This entry looks for an elastic constant C44 of 27.75 GPa, to within 0.70 GPa, among 10 crystals of space group P3m1 that contain arsenic, calculating one candidate at a time with PET-MAD-S 1.6+D3(BJ) in UPET.

Previous calculations give these mean nearest-neighbour distances for the candidates.

```
candidate   mean nearest-neighbour distance (Å)
Ga3As2P                                  2.3955
Al6As5P                                  2.4248
In3As2P                                  2.5852
Al2BAsP2                                 2.2155
GaAlAs2                                  2.4442
Ga2InSbAs2                               2.5309
Al2InAsP2                                2.3946
AlGa4InAs6                               2.4588
In6As5P                                  2.6069
GaInAsN                                  2.1900
```

Earlier results for crystals of space group P3m1 that contain arsenic show that those with a larger mean nearest-neighbour distance mostly have a lower elastic constant C44. This guides the choice among the candidates. For GaAlAs2, the first candidate, the calculated elastic constant C44 is 32.42 GPa. Too high. Next is Ga2InSbAs2, which has a larger mean nearest-neighbour distance (2.5309 Å), giving 27.45 GPa. This is the crystal we were looking for, so the search stops here.